The question is at which strain along [001] under uniaxial stress the volume per atom of TiAlCo2 (P4/mmm) reaches 11.780 Å³, within 0.010 Å³. It is answered by PBEsol calculations in Quantum ESPRESSO 7.5. Runs can be performed at the following settings only: -4.5, -3, -1.5 and 0 %.

A starting run at 0 % yields 11.940 Å³.

Because stretching a crystal usually gives it more volume, a value that is too high indicates on which side the next setting should lie. The setting -3 % was taken and yielded 11.809 Å³.

The search is continued in the same direction, to -4.5 %. This gives 11.735 Å³.

A setting that meets the tolerance was not found. The results at -4.5 % and -3 %, which are neighbours among the available settings, lie on either side of 11.780 Å³, and the one at -3 % is closest, with 11.809 Å³. By linear interpolation, 11.780 Å³ would be reached at about -3.6 %.